Searching crystals that contain aluminium for a desired effective electron mass

The question here is which of 14 crystals that contain aluminium has an effective electron mass of 0.232 mₑ to within 0.020 mₑ. We calculate the effective electron mass candidate by candidate with PBE, using Quantum ESPRESSO.

Each candidate's band gap is already available from earlier calculations, and we list these values here.

| candidate | structure | band gap (eV) |
|---|---|---|
| AlIn5P6 | Pm | 0.74 |
| LiHf2AlO6 | Pmm2 | 2.29 |
| YAlIn2N4 | I-42m | 1.10 |
| AlGaInN3 | Cc | 1.59 |
| Al4SbAs3 | P-43m | 0.74 |
| HfAl2CdO6 | P-3m1 | 1.83 |
| AlIn4P5 | R3m | 0.77 |
| Al2GaPN2 | P2_1 | 2.58 |
| AlInO3 | R-3 | 2.41 |
| YAl5N6 | C2/m | 1.85 |
| ScAl2Ga4InN8 | I-4m2 | 1.71 |
| Sc3AlB2N6 | Cm | 1.63 |
| Al2O3 | Pnnm | 3.39 |
| LuAlN2 | I4_1/amd | 1.40 |

Earlier work on crystals that contain aluminium shows that their band gap and effective electron mass mostly rise together: a larger band gap tends to mean a larger effective electron mass. This informs our choice.

We begin with Al2O3, whose effective electron mass comes out at 0.445 mₑ. The result exceeds the target, which points to a smaller band gap. We therefore take Al2GaPN2 (2.58 eV) and obtain 0.229 mₑ. This is close enough to 0.232 mₑ to satisfy the tolerance, and we take this crystal as the result.